The lattice parameter a of BaSrSeO (P4/mmm) is to reach 4.1714 Å, within 0.0100 Å, by choice of the pressure. Runs use PBE in ABINIT 10.8.3. The settings open to calculation are 0, 2, 4 and 6 GPa, and no others.

The search starts at 0 GPa, with a result of 4.1895 Å.
The value so far is too high. Since pressure usually shortens the lattice parameters, the next run uses 2 GPa, which gives 4.1419 Å.
No available setting gives 4.1714 Å within the tolerance. It falls between the results for 0 GPa and 2 GPa, and the closer of these is 0 GPa, with 4.1895 Å. Linear interpolation suggests about 0.8 GPa.